The question here: at what pressure does the mean nearest-neighbour distance of CeCu2Si2 (I4/mmm) reach 2.5097 Å, within 0.0040 Å? We answer it with MACE-MPA-0 calculations in MACE. Calculations can be done at 0, 4, 8 and 12 GPa and at no other settings.

A first run at 0 GPa comes out at 2.5425 Å. We are too high at the moment. Recall that pressure usually brings the atoms closer together. Following that, we try 8 GPa next, which gives 2.4863 Å.

Going by a straight line through the two latest runs, the target sits at about 4.7 GPa. We run at 4 GPa and obtain 2.5121 Å. That is within the tolerance, so the search ends here after three runs.